We search for the pressure that brings the density of W2Mo2Se5S3 (P3m1) to 8.48 g/cm³, with a tolerance of 0.03 g/cm³. Each run uses LDA in SIESTA 5.4.2. Only the settings 0, 2, 4, 6 and 8 GPa are available for runs.

We start at 0 GPa and obtain 7.82 g/cm³. The value so far is too low. Since pressure raises the density, the next run uses 4 GPa. It gives 8.26 g/cm³. From the last two runs, a linear estimate gives roughly 6.0 GPa. The nearest setting is 6 GPa, with a result of 8.42 g/cm³. The last step went the right way but not far enough. The next run, at 8 GPa, gives 8.57 g/cm³. The search ends without a setting inside the tolerance. The results for 6 GPa and 8 GPa, which are neighbours, enclose the target of 8.48 g/cm³. Of these, 6 GPa comes closest with 8.42 g/cm³. Drawing a straight line between them gives about 6.8 GPa for the target.